### Matching a required maximum zone-centre phonon frequency without LO shift within crystals of the Cu3Au type

This section searches 9 crystals of the Cu3Au type for a maximum zone-centre phonon frequency without LO shift of 78.8 cm⁻¹ ± 6.0 cm⁻¹. Calculations use SevenNet-0 in SevenNet 0.13.0, one candidate at a time.

The table lists the mean nearest-neighbour distance of every candidate, taken from earlier calculations.

| candidate | mean nearest-neighbour distance (Å) |
|---|---|
| TiCu3 | 2.61 |
| InCd3 | 3.26 |
| CrPt3 | 2.77 |
| CrRh3 | 2.69 |
| VAg3 | 2.90 |
| Ni3Sb | 2.63 |
| TaRh3 | 2.76 |
| Ni3Pt | 2.58 |
| GaRu3 | 2.70 |

In earlier results for crystals of the Cu3Au type, mean nearest-neighbour distance and maximum zone-centre phonon frequency without LO shift mostly move in opposite directions: a larger mean nearest-neighbour distance means a lower maximum zone-centre phonon frequency without LO shift. This informs which candidate is tried. For CrRh3, the first candidate, the calculation gives 218.1 cm⁻¹. This is too high, so a crystal with a larger mean nearest-neighbour distance is next: InCd3, with 3.26 Å. It gives 71.2 cm⁻¹. Since the value is below the target, VAg3 is chosen for its smaller mean nearest-neighbour distance (2.90 Å). Result: 215.5 cm⁻¹. Status: no match. Expected mean nearest-neighbour distance range, from the results so far and the search rule: 2.90 Å to 3.26 Å. Untried candidates in that range: none. Closest result: InCd3, with 71.2 cm⁻¹.